# Step by step: choosing the thickness of a film with (10-10) faces for a wanted mean nearest-neighbour distance in LiBr (wurtzite)

For LiBr (wurtzite), we looked for the thickness of a film with (10-10) faces at which the mean nearest-neighbour distance was 2.470 Å, give or take 0.002 Å. We ran PBEsol in GPAW 26.7.0 at one setting after another. We could only run calculations at 3.6, 7.2, 10.7 and 14.3 Å, so we limited the search to these settings.

As a starting point we chose 3.6 Å. The result was 2.440 Å. We had started at one end of the range, and the result there was already too low. Because no setting lay further out on that side, the search could only continue in the other direction. The next run used 7.2 Å and returned 2.444 Å. The last step went the right way but not far enough. We moved further, to 10.7 Å, and got 2.469 Å. The value lay within the tolerance, and the search was complete after three runs.

To review the procedure, the table below shows every run in the order in which it was performed.

```
thickness (Å)  mean nearest-neighbour distance (Å)
3.6                                          2.440
7.2                                          2.444
10.7                                         2.469
```